**Setting the uniaxial stress of HfO2 (P4_2/nmc) through adjustment of the strain along [100] under uniaxial stress**

Using the unnamed code with PBEsol, a series of runs is made to locate the strain along [100] under uniaxial stress at which the uniaxial stress of HfO2 (P4_2/nmc) matches 3.7 GPa to within 0.4 GPa. The set of permitted settings is limited to -1.6, -0.8, +0.8 and +1.6 %, and any run must use one of these.

A first calculation at -1.6 % returns -3.9 GPa. It is known that more stretching needs more tensile stress. With the present value too low, the search therefore moves to -0.8 %, which returns -1.9 GPa. The last two points, joined by a straight line, meet the target at around +1.44 %. Taking the nearest available setting, +1.6 %, the result is 3.7 GPa. That lies within tolerance of the target of 3.7 GPa, and the search stops after three runs.

All runs discussed in this section are collected in the table below, in chronological order.

| strain (%) | uniaxial stress (GPa) |
|---|---|
| -1.6 | -3.9 |
| -0.8 | -1.9 |
| 1.6 | 3.7 |